Target: an elastic constant C33 of 99.17 GPa, within 7.00 GPa. Candidates: 8 crystals that contain calcium. Method: PBE in VASP, one calculation at a time.

Earlier calculations give the formation energy of each candidate:

| candidate | formation energy (eV/atom) |
|---|---|
| K5Ca2P3 (I4/mmm) | -0.524 |
| CaSc2SnO6 (R-3) | -2.817 |
| Ca3Se2S (P-6m2) | -1.985 |
| CaSnO3 (R-3) | -2.266 |
| CaTiSeO2 (P3m1) | -2.444 |
| Ca3ZnO4 (P-6m2) | -2.464 |
| SrCaGe2O6 (P4/mmm) | -2.174 |
| BaCa2AsP (P4mm) | -1.034 |

Earlier data on crystals that contain calcium help here. Those with a higher formation energy tend to have a lower elastic constant C33. So the formation energy points to the next candidate. The search begins with CaTiSeO2, whose elastic constant C33 is 162.87 GPa. The result is above the target. So the next pick is Ca3Se2S, with a higher formation energy of -1.985 eV/atom. It gives 112.03 GPa. Too high. Next comes a crystal with a higher formation energy, BaCa2AsP (-1.034 eV/atom). Result: 39.29 GPa. The search ends without a match. The results so far and the search rule place the wanted formation energy between -1.985 eV/atom and -1.034 eV/atom. No untried candidate has a formation energy in that range. The closest result was that of Ca3Se2S, at 112.03 GPa.